The share of Ge replaced by Si at which ZnGeAs2 (Ama2) reaches a chosen formation energy

Problem: find the share of Ge replaced by Si for which the formation energy of ZnGeAs2 (Ama2) is -0.1975 eV/atom, within 0.0010 eV/atom. Method: calculations with r2SCAN, carried out in VASP 6.6.1. Runs are possible at 0, 25, 50, 75 and 100 % and at no other setting.

The first run, at 75 %, gives -0.2190 eV/atom. Too low so far. To learn which way the value moves, we make a second run at 100 %, which gives -0.2216 eV/atom. The direction was wrong, so we go to the other side and run at 50 %. The result is -0.2154 eV/atom. The direction was right, the step too short. A run at 25 %, further in the same direction, gives -0.1976 eV/atom. No more runs are needed, since this result is within the tolerance of the target.

Here are all the runs in the sequence in which they were done.

| share replaced (%) | formation energy (eV/atom) |
|---|---|
| 75 | -0.2190 |
| 100 | -0.2216 |
| 50 | -0.2154 |
| 25 | -0.1976 |